# Finding a target band gap among crystals that contain zinc

Goal: among 12 crystals that contain zinc, one with a band gap of 5.899 eV, within 0.200 eV. I run GLLB-SC in GPAW on the candidates one after the other. The structures are not relaxed at this level. I took them from a PBE relaxation done beforehand. The table below gives the mean atomic mass of each candidate, which I already had.

```
candidate          mean atomic mass (u)
Zn3CdTeSe3 (Pmm2)                    84
Zn2CdO3 (Imm2)                       49
MgZn2CdO4 (Pm)                       41
Zn2SiSnN4 (Pc)                       42
LiZnF3 (Cmcm)                        26
Zn3CdF8 (Pm-3m)                      38
ZnSe2 (Pa-3)                         74
ZnGeP2 (I-42d)                       50
MgZn2SeS2 (I-4m2)                    50
ZnAl2Se4 (I-4)                       62
Zn2As3I (C2/c)                       80
Zn3P2O8 (C2/c)                       30
```

For crystals that contain zinc, earlier results suggest that when the mean atomic mass is higher, the band gap is mostly smaller. That guides my next pick.

First run: MgZn2SeS2, with a band gap of 3.371 eV. That is too low, so next is a crystal with a lower mean atomic mass: Zn3P2O8, at 30 u. It gives 6.281 eV. By a straight line through the last two points, the target lies at a mean atomic mass of about 33 u. Of the candidates left, Zn3CdF8 is closest with 38 u. It gives 6.018 eV. Good enough: this crystal meets the target, and it took three runs.